We vary the biaxial strain in the (0001) plane for Mn3Sn (P6_3/mmc). The goal is a volume per atom of 13.482 Å³, within 0.030 Å³. The calculations use PBEsol in the unnamed plane-wave code. The calculations can be done only at -0.8, 0, +0.8 and +1.6 %.

The first run is at 0 %. It gives 13.241 Å³. Our value is too low. It is known that stretching a crystal usually gives it more volume. This points to +0.8 % as the next setting. With +0.8 %, the value is 13.393 Å³. By a straight line through the last two points, the target lies at about +1.27 %. We run at +1.6 %, the nearest setting. This gives 13.544 Å³. Here the target of 13.482 Å³ lies between two neighbouring settings, +0.8 % and +1.6 %. Neither of their results is within the tolerance. Of the two, +1.6 % comes closest, at 13.544 Å³. Interpolating linearly, the target would be met at about +1.27 %.